Worked example: searching boron interstitials for a given defect formation energy

Using MACE and MACE-MPA-0, the defect formation energy of 8 boron interstitials is calculated candidate by candidate until one reaches 1.2 eV within 0.1 eV. The maximum shift of a host atom of each candidate is known from earlier calculations and is listed in the table below.

```
candidate	crystal structure	defect	max. shift of a host atom (Å)
Hf2GaSb3	P-4m2	B interstitial, cell of 25 atoms	0.257
HfZn2	cubic Laves	B interstitial, cell of 25 atoms	0.608
TiCoGe	P-62m	B interstitial, cell of 28 atoms	0.275
Ti2AlCu	P4/mmm	B interstitial, cell of 33 atoms	0.152
Hf5C2N3	R-3m	B interstitial, cell of 31 atoms	0.435
W2MoN3	P-6m2	B interstitial, +2% biaxial strain in the (0001) plane, cell of 25 atoms	1.328
V2N	P-31m	B interstitial, cell of 28 atoms	0.157
Nb2CO	P-6m2	B interstitial, cell of 37 atoms	0.063
```

Since earlier results for boron interstitials show that a larger maximum shift of a host atom mostly comes with a higher defect formation energy, the maximum shift of a host atom serves as a guide. For the B interstitial in HfZn2, the first candidate, the result is 1.5 eV. To bring the result down, the search picks a crystal with a smaller maximum shift of a host atom: the B interstitial in TiCoGe (0.275 Å). It gives 1.5 eV. Too high, then. Next is the B interstitial in Ti2AlCu, whose maximum shift of a host atom of 0.152 Å is smaller, and it yields 0.0 eV. The last two results, joined by a straight line, point to a maximum shift of a host atom of about 0.250 Å. Nearest among those left is the B interstitial in Hf2GaSb3 (0.257 Å), which yields 1.2 eV. Here we have found the crystal in question, and no further run is needed.